## Searching point defects in crystals that contain magnesium for a wanted defect formation energy

Here we search 8 point defects in crystals that contain magnesium for a defect formation energy of 9.6 eV. The tolerance is 0.3 eV. We calculate one candidate after the other with LDA in VASP.

First, the outward shift of the neighbours of every candidate. Earlier calculations give these values:

| candidate | crystal structure | defect | mean outward shift of neighbours (Å) |
|---|---|---|---|
| Mg2Cu3Ag | R-3m | Mg vacancy, cell of 23 atoms | 0.0 |
| Mg4P2Se | P4/mmm | P-on-Se antisite, cell of 28 atoms | -0.1 |
| MgGaInO4 | R3m | Ga vacancy, cell of 27 atoms | 0.1 |
| MgSiO3 | Pnma | Si vacancy, cell of 39 atoms | 0.2 |
| MgO | P4_2/mnm | Mg vacancy, cell of 31 atoms | 0.2 |
| MgZnO2 | P-4m2 | Mg vacancy, cell of 31 atoms | 0.2 |
| Sr2MgWO6 | I4/m | Mg vacancy, cell of 39 atoms | 0.1 |
| MgHgSe2 | Cm | Mg vacancy, +2% biaxial strain in the (10-10) plane, cell of 35 atoms | -0.2 |

Earlier results give us a rule of thumb for point defects in crystals that contain magnesium. When the outward shift of the neighbours is larger, the defect formation energy is mostly higher too. This guides which candidate we try. We start with the Mg vacancy in MgHgSe2. The result is 4.5 eV. That is too low. So next we pick a crystal with a larger outward shift of the neighbours: the Mg vacancy in Mg2Cu3Ag, at 0.0 Å. It gives 1.7 eV. The result for the Mg vacancy in Mg2Cu3Ag moved away from the target. That goes against the rule of thumb. So the outward shift of the neighbours is not all that counts. The search goes on. We are below the target. So we look for a larger outward shift of the neighbours. The Si vacancy in MgSiO3, at 0.2 Å, gives 14.7 eV. The result is too high. We move to a smaller outward shift of the neighbours and take the Ga vacancy in MgGaInO4 (0.1 Å). It gives 9.8 eV. So the search ends here, after four runs. This is the crystal we wanted.